**Identifying a crystal with the required formation energy from among crystals that contain zirconium**

We require a crystal, from 14 crystals that contain zirconium, whose formation energy is -3.48 eV/atom (tolerance 0.10 eV/atom). Each candidate is calculated in turn with VASP at the PBEsol level.

Values of mean nearest-neighbour distance from earlier calculations are available for all candidates and are given here.

| candidate | structure | mean nearest-neighbour distance (Å) |
|---|---|---|
| ZrTa2NbSi4 | Pmmm | 2.6023 |
| Zr5As4 | P6_3/mcm | 2.7190 |
| Zr4In2CN | P-3m1 | 2.4783 |
| Zr3HfNb2C3N3 | Pm | 2.2441 |
| ZrHf3Nb2C3N3 | Pm | 2.2242 |
| Zr5Nb | Pmm2 | 2.8999 |
| ZrTi | P-3m1 | 2.9045 |
| Sr2ZrMnO6 | P4/mmm | 2.0916 |
| ZrHfO4 | P4/mmm | 2.1797 |
| ZrTiNb2O8 | Pmm2 | 2.0031 |
| Zr2TiNbN4 | Cmmm | 2.1941 |
| Zr2Si3C5 | R3m | 1.9655 |
| MgZr3 | Cu3Au type | 3.1260 |
| Ce3ZrO8 | C2/m | 2.2539 |

For crystals that contain zirconium, previous results indicate that the formation energy is mostly higher where the mean nearest-neighbour distance is larger. The choice of the next candidate follows this trend.

Starting with MgZr3, the formation energy comes out at 0.02 eV/atom. Being too high, this points towards a smaller mean nearest-neighbour distance. The candidate ZrHfO4, with a mean nearest-neighbour distance of 2.1797 Å, gives -3.57 eV/atom. That matches the target of -3.48 eV/atom, so this is the crystal being looked for.